A target Young's modulus among crystals with the spinel structure

This section searches 10 crystals with the spinel structure for one with a Young's modulus of 130.0 GPa, to within 5.0 GPa. Candidates are calculated one at a time with PBE in VASP 6.6.1. For each candidate, the formation energy is already known from earlier calculations. These values are listed below.

```
candidate  formation energy (eV/atom)
Al2CdTe4                        -0.39
MgGa2O4                         -2.13
CaRh2O4                         -1.41
ZnIn2O4                         -1.51
Cd2SnO4                         -1.22
Ga2CdO4                         -1.63
Mg2ZrO4                         -2.99
Lu2HgS4                         -1.52
ZnAl2O4                         -2.63
Lu2CdS4                         -1.67
```

Earlier results suggest a useful rule for crystals with the spinel structure: where the formation energy is higher, the Young's modulus is mostly lower. The search followed this rule in choosing candidates.

For Lu2HgS4, the first candidate, the Young's modulus is 62.9 GPa. This is too low, so a crystal with a lower formation energy is tried next: MgGa2O4, whose formation energy is -2.13 eV/atom. It gives 196.5 GPa. The last two results define a straight line that reaches the target at a formation energy of about -1.83 eV/atom. Of the candidates not yet calculated, Lu2CdS4 (-1.67 eV/atom) is closest, and its result is 66.0 GPa. After three runs, the search stops here. The formation energy of the wanted crystal should lie between -2.13 eV/atom and -1.67 eV/atom, as follows from the results gathered so far and from the rule used to guide the search. No untried candidate has a formation energy in this range, and the nearest value found was 66.0 GPa for Lu2CdS4.